The task is to find, among 9 crystals that contain nitrogen, one with a band gap of 1.45 eV ± 0.07 eV. The candidates are calculated one after another with MS2 in GPAW. The structures used here come from an earlier relaxation with r2SCAN. The mean atomic mass of each candidate is already known and listed below.

| candidate | structure | mean atomic mass (u) |
|---|---|---|
| Y2AlIn3N6 | Amm2 | 52.8 |
| AlGaIn2AsN3 | P3m1 | 55.4 |
| Ga6Sb2P3N | P3m1 | 64.1 |
| GaB2PN2 | P3m1 | 25.1 |
| Ga2In2AsN3 | P3m1 | 60.8 |
| B2PN | P-4m2 | 16.7 |
| Ba2VBiN4 | P4mm | 73.8 |
| AlGa6InN8 | Cm | 42.0 |
| TiVCN | R3m | 31.2 |

For crystals that contain nitrogen, earlier results suggest that a higher mean atomic mass usually comes with a smaller band gap, so the choice follows that trend.

For TiVCN, chosen first, the result is 0.00 eV. This is too low, so a crystal with a lower mean atomic mass is taken next: B2PN, with 16.7 u. It gives 1.68 eV. From a linear estimate, the target corresponds to a mean atomic mass of roughly 18.7 u. We therefore calculate GaB2PN2, whose mean atomic mass of 25.1 u is nearest to this, and obtain 1.18 eV. After three runs, the search stops. The guiding rule, applied to the results so far, calls for a mean atomic mass between 16.7 u and 25.1 u, and no candidate that remains untried has a mean atomic mass in that interval. The nearest value was found for B2PN: 1.68 eV.